### Selecting among crystals that contain silicon by minimum direct gap

The search covers 10 crystals that contain silicon, looking for a minimum direct gap of 0.814 eV with a tolerance of 0.200 eV. Each candidate is calculated separately with HSE06 in the unnamed code. The crystal structures had been relaxed beforehand with r2SCAN.

Each candidate comes with a known mean atomic mass, listed here.

```
candidate,mean atomic mass (u)
SiSn (wurtzite),73.40
MgSiSnO5 (Amm2),31.39
Si3Ge11 (Cm),63.08
Hf2SiN4 (P-3m1),63.01
Mg2SiGeO6 (C2/m),24.53
Ca3SiO (Imma),32.86
CuSi2P3 (Imm2),35.44
Si7Ge3 (R3m),41.45
ScGaSiGeO7 (P1),29.76
Sc2Si2O7 (P2_1/m),23.46
```

Within crystals that contain silicon, those with a higher mean atomic mass have mostly shown a smaller minimum direct gap in earlier results, and the selection follows this rule. For ScGaSiGeO7, the first candidate, the result is 5.833 eV. The value is too high, which points to a higher mean atomic mass. The next candidate, Si3Ge11 at 63.08 u, gives 1.485 eV. A straight line through the last two results puts the target at a mean atomic mass of about 68.22 u. Of the remaining candidates, SiSn comes nearest with 73.40 u and gives 0.729 eV. This crystal meets the target of 0.814 eV, so the search ends after three runs.